# Searching films with (010) faces that contain chlorine for a target surface energy

We seek, among 9 films with (010) faces that contain chlorine, a crystal whose surface energy equals 0.15 J/m² to within 0.01 J/m². Each candidate is computed in turn with PBEsol in the unnamed plane-wave code. For each candidate, the mean nearest-neighbour distance from earlier calculations is shown below.

| candidate | crystal structure | film | mean nearest-neighbour distance (Å) |
|---|---|---|---|
| Na3Ag2Cl5(010) | Immm | 5.5 Å | 2.701 |
| Cs3Rb3IBr2Cl3(010) | Cmm2 | 8.7 Å | 3.464 |
| Na2Ag3Cl5(010) | C2/m | 3.9 Å | 2.474 |
| Na2MnCl4(010) | Pbam | 11.8 Å | 2.542 |
| CsCrCl3(010) | C2/m | 7.1 Å | 2.562 |
| LiAuAsCl(010) | Pmmn | 7.1 Å | 2.451 |
| NaLi2Sc3N3Cl3(010) | Cm | 5.0 Å | 2.069 |
| KNa2Cl3(010) | Immm | 11.8 Å | 2.843 |
| KClO3(010) | P2_1/m | 8.4 Å | 1.737 |

The choice of candidates relies on a trend from earlier results for films with (010) faces that contain chlorine: a larger mean nearest-neighbour distance mostly goes with a lower surface energy.

For KNa2Cl3(010), the first candidate, the calculated surface energy is 0.12 J/m². Next is Na3Ag2Cl5(010), whose mean nearest-neighbour distance of 2.701 Å is smaller. Its result is 0.16 J/m². The result matches the target of 0.15 J/m², so this crystal is the one sought.